# Si2GeN4 (Pm): density against biaxial strain in the (001) plane

Task: find the biaxial strain in the (001) plane at which the density of Si2GeN4 (Pm) reaches 3.905 g/cm³, within 0.010 g/cm³. Calculations with PBEsol in VASP 6.6.1. Runs are available only at -2.4, -1.2, 0, +1.2 and +2.4 %.

Initial setting 0 %, result 3.957 g/cm³. The result is too high, and stretching a crystal usually lowers its density. That points to +1.2 %, which was run next and gives 3.901 g/cm³. The result is close enough to 3.905 g/cm³. Search ends. Exactly 3.905 g/cm³ would lie near +1.11 %, interpolating between the runs.